This search looks for the pressure that brings the lattice parameter a of H4CSN2 (Pmc2_1) to 8.18 Å, within 0.02 Å, using HSE06+D3 in VASP. We can run at 0, 1, 2 and 4 GPa, nothing in between.

Starting at 0 GPa: 8.45 Å.

Pressure usually shortens the lattice parameters. With the current value too high, that points to 2 GPa, which gives 8.19 Å.

The search ends with this run, as the result lies within the tolerance.